Which of 12 films that contain tin has a surface energy of 1.544 J/m², within 0.050 J/m²? The surface energy is calculated with LDA in CP2K, one candidate at a time.

The table gives the mean nearest-neighbour distance of the candidates, known from earlier calculations.

| candidate | crystal structure | film | mean nearest-neighbour distance (Å) |
|---|---|---|---|
| CdSnAs2(11-20) | R-3m | 4.0 Å | 2.5096 |
| MgSnN2(11-20) | R3m | 6.8 Å | 1.9796 |
| Ni3Sn2Bi2(001) | C2/m | 5.2 Å | 2.5071 |
| Ag3Sn(100) | Pmmn | 9.6 Å | 2.8835 |
| CuAg2Sn(100) | Pmn2_1 | 9.2 Å | 2.7455 |
| CaSnO3(10-11) | R-3 | 13.6 Å | 2.0508 |
| Sn2TeSe(100) | C2/m | 7.1 Å | 2.8490 |
| CdSnTe2(11-20) | R-3m | 8.7 Å | 2.8504 |
| TiSnS4(110) | Imma | 7.5 Å | 2.3620 |
| SnSiO4(010) | Cmmm | 9.7 Å | 1.8305 |
| SnPb2S3(001) | Immm | 12.4 Å | 2.6896 |
| MgSnO3(0001) | R-3 | 18.8 Å | 2.0001 |

For films that contain tin, earlier results link a larger mean nearest-neighbour distance to a lower surface energy in most cases. The choice of the next candidate follows this trend. First comes TiSnS4(110). Its surface energy is 0.477 J/m². This is too low, so the next candidate has a smaller mean nearest-neighbour distance: SnSiO4(010), at 1.8305 Å. It gives 1.599 J/m². By a linear estimate, the target lies at a mean nearest-neighbour distance of about 1.8566 Å. The next candidate is MgSnN2(11-20), nearest at 1.9796 Å, with a result of 1.613 J/m². The result for MgSnN2(11-20) moved away from the target, against the rule of thumb, so the mean nearest-neighbour distance is not all that counts. Since the value lies above the target, CaSnO3(10-11) is chosen next for its larger mean nearest-neighbour distance of 2.0508 Å. It yields 1.566 J/m². The result lies within the tolerance, so this crystal is the one sought. The search took four runs.